The aim is to identify, from 10 crystals of two elements, a crystal whose density equals 19.60 g/cm³ with a tolerance of 0.40 g/cm³. Candidates are calculated one after another with PBEsol in SIESTA 5.4.2. For each candidate, the mean atomic mass is available in advance and is shown below.

<table>
<tr><th>candidate</th><th>structure</th><th>mean atomic mass (u)</th></tr>
<tr><td>MnAu</td><td>C2/m</td><td>126.0</td></tr>
<tr><td>MnFe</td><td>CsCl type</td><td>55.4</td></tr>
<tr><td>LiBr</td><td>wurtzite</td><td>43.4</td></tr>
<tr><td>FeB</td><td>Pnma</td><td>33.3</td></tr>
<tr><td>CaCd</td><td>CsCl type</td><td>76.2</td></tr>
<tr><td>Pt7Sn</td><td>Fm-3m</td><td>185.5</td></tr>
<tr><td>Al2Ni</td><td>antifluorite</td><td>37.6</td></tr>
<tr><td>MnPd3</td><td>Cu3Au type</td><td>93.5</td></tr>
<tr><td>MgF2</td><td>Pa-3</td><td>20.8</td></tr>
<tr><td>MoO3</td><td>P4/nmm</td><td>36.0</td></tr>
</table>

Previous results for crystals of two elements reveal a positive correlation: those with a higher mean atomic mass mostly exhibit a higher density. This informs the order of evaluation.

The search starts with MnAu, yielding 13.43 g/cm³. With the value too low, a higher mean atomic mass is sought, and Pt7Sn (185.5 u) is selected. It returns 19.71 g/cm³. Agreement with 19.60 g/cm³ is achieved within the tolerance, identifying this crystal as the one sought.